Screening crystals of space group P4/mmm by entropy at 298 K

We calculate the entropy at 298 K of 13 crystals of space group P4/mmm one after another, with PET-OMAD-S in UPET 0.3.1, until one lands within 1 J/(K·mol of atoms) of 40 J/(K·mol of atoms). Earlier calculations supply the mean nearest-neighbour distances listed here for all candidates.

```
candidate  mean nearest-neighbour distance (Å)
Hg2Pd                                    2.768
InPt5P                                   2.530
Ti2AlRu                                  2.665
ScAlIr2                                  2.674
AgPt                                     2.756
HfTiC2                                   2.231
HfNbC2                                   2.258
SrCaF4                                   2.396
Sc2SeS                                   2.637
Hf3TiN4                                  2.175
LuTiN2                                   2.208
TiZnIr2                                  2.628
HfTaC2                                   2.252
```

Earlier results on crystals of space group P4/mmm guide the selection. Where the mean nearest-neighbour distance is larger, the entropy at 298 K is mostly higher as well.

1. For Hf3TiN4, the first candidate, the calculation gives 21 J/(K·mol of atoms).
2. The result falls short of the target. We move to a larger mean nearest-neighbour distance and pick TiZnIr2 (2.628 Å), which gives 33 J/(K·mol of atoms).
3. Since the value is too low, we choose AgPt, whose mean nearest-neighbour distance is larger at 2.756 Å. Its result is 40 J/(K·mol of atoms).

This is the crystal sought. The search takes three runs in all.